At which pressure does ReMoS4 (P-6m2) attain a density of states near the Fermi level of 0.489 states/eV per atom, within 0.005 states/eV per atom? The question was addressed by a series of PBE+D3(BJ) calculations in VASP. Calculations are available only at 0, 1, 2 and 4 GPa.

The search was started at 0 GPa, where a value of 0.579 states/eV per atom was obtained. The first run was made at the extreme end of the available settings, and its result was too high. Only settings on one side therefore remain, and 2 GPa was taken next. It gave 0.523 states/eV per atom. From a straight line through the last two points, the target is expected at approximately 3.2 GPa, so the nearest available setting, 4 GPa, was used next, giving 0.487 states/eV per atom. The required value of 0.489 states/eV per atom is reproduced within the tolerance. No further settings were tried.